### Searching crystals that contain yttrium for a target band gap

This search goes through 11 crystals that contain yttrium to find one with a band gap of 2.64 eV within 0.10 eV. Candidates are calculated one by one using PW91 in GPAW 26.7.0. From earlier calculations we already know the volume per atom of every candidate. The values are collected here:

| candidate | structure | volume per atom (Å³) |
|---|---|---|
| YScAs2 | P4/mmm | 22.738 |
| YAlO3 | R-3c | 10.347 |
| YAlO3 | P3m1 | 12.531 |
| LaYGa2O6 | R32 | 11.878 |
| Y2ScAlO6 | P4/mmm | 11.478 |
| YPb3 | Cu3Au type | 29.112 |
| Y2PN | P4/mmm | 18.923 |
| YSe | rock salt | 23.890 |
| YGaO3 | R-3c | 11.428 |
| YPt3 | Cu3Au type | 17.519 |
| YAlN2 | P4/mmm | 12.176 |

The choice is guided by what earlier results show for crystals that contain yttrium: where the volume per atom is larger, the band gap is mostly smaller. First we calculate YPt3 and get 0.00 eV. Since the result is too low, the next candidate should have a smaller volume per atom. We take YAlO3 (R-3c) (10.347 Å³) and get 5.11 eV. From a straight line through the last two results, the target should sit at a volume per atom of about 13.814 Å³. YAlO3 (P3m1), with 12.531 Å³, is the nearest remaining candidate and gives 2.68 eV. This is the one we were looking for, found after three runs.